# Search among films with (11-20) faces that contain arsenic for a given work function

Which of 9 films with (11-20) faces that contain arsenic has a work function of 5.12 eV, within 0.08 eV? The work function is calculated with r2SCAN in the unnamed code, one candidate at a time.

The mean nearest-neighbour distance of each candidate, known from earlier calculations:

```
candidate         crystal structure    film  mean nearest-neighbour distance (Å)
Ni2SbAs(11-20)                P-6m2   7.5 Å                                2.394
Hf4BiAsP2(11-20)              P-6m2   5.6 Å                                2.538
CoNiAs2(11-20)                P-3m1   7.2 Å                                2.298
ZnSnSbAs(11-20)                 R3m   6.4 Å                                2.557
BaHfAs2(11-20)                 R-3m  10.0 Å                                2.803
CuSiAsS(11-20)                  R3m   5.6 Å                                2.212
Ce2AsN(11-20)                  R-3m   5.6 Å                                2.536
Ta2AsP(11-20)                 P-6m2   5.0 Å                                2.531
CuGeAsSe(11-20)                 R3m   5.9 Å                                2.374
```

The choice is guided by earlier results for films with (11-20) faces that contain arsenic: where the mean nearest-neighbour distance is larger, the work function is mostly smaller.

1. For CuSiAsS(11-20), the first candidate, the result is 5.37 eV.
2. Above the target. A larger mean nearest-neighbour distance is tried with CoNiAs2(11-20) (2.298 Å), which gives 5.15 eV.

With this result the search is complete: this crystal meets 5.12 eV.